Among 10 crystals of space group Cm that contain sulfur, the one with an effective electron mass of 0.18 mₑ, within 0.02 mₑ, was sought. The effective electron mass was calculated for one candidate at a time at the PBE+D3(BJ) level with GPAW. Earlier calculations provide the minimum direct gap for every candidate. These values are given below.

```json
[
  {"candidate": "Ga6SeS5", "minimum direct gap (eV)": 1.3},
  {"candidate": "In3TeSeS", "minimum direct gap (eV)": 0.4},
  {"candidate": "W4TeS7", "minimum direct gap (eV)": 1.5},
  {"candidate": "Ga4In2Se3S3", "minimum direct gap (eV)": 0.9},
  {"candidate": "InBi2SbS6", "minimum direct gap (eV)": 0.9},
  {"candidate": "Mo4Te3S5", "minimum direct gap (eV)": 0.9},
  {"candidate": "HfSn2Se2S4", "minimum direct gap (eV)": 0.9},
  {"candidate": "YBi2SbS6", "minimum direct gap (eV)": 1.1},
  {"candidate": "In4TeSeS2", "minimum direct gap (eV)": 0.5},
  {"candidate": "Sn3Se5S", "minimum direct gap (eV)": 0.6}
]
```

Earlier results for crystals of space group Cm that contain sulfur show that those with a larger minimum direct gap mostly have a larger effective electron mass. This trend was used to guide the choice of candidates. The search was started with In3TeSeS, giving 0.09 mₑ. The result lay below the target. Accordingly, a candidate with a larger minimum direct gap was selected, namely In4TeSeS2 (0.5 eV), which gave 0.10 mₑ. A straight line through the last two results put the target at a minimum direct gap of about 1.3 eV. Of the candidates left, Ga6SeS5 came nearest, at 1.3 eV, and gave 0.17 mₑ. Since this result lies within the tolerance, the search was concluded with this crystal.